## The share of Ti replaced by Hf required for a chosen lattice parameter a in TiH2 (I4/mmm)

In this exercise, the share of Ti replaced by Hf is varied until the lattice parameter a of TiH2 (I4/mmm) equals 3.24 Å within 0.01 Å. The values are calculated with PBEsol using Quantum ESPRESSO. Only the settings 0, 25, 50, 75 and 100 % may be used for runs. Intermediate values are not accessible.

We begin at 100 %, which yields 3.47 Å.

The first run was made at the extreme setting, and the value obtained is too high. Only settings on one side remain, so 75 % is taken next. It gives 3.39 Å.

A linear estimate from the last two results places the target near 28 %. We therefore run at 25 %, the nearest setting available, and obtain 3.24 Å.

The result therefore meets the target within the tolerance. In total, three runs were needed.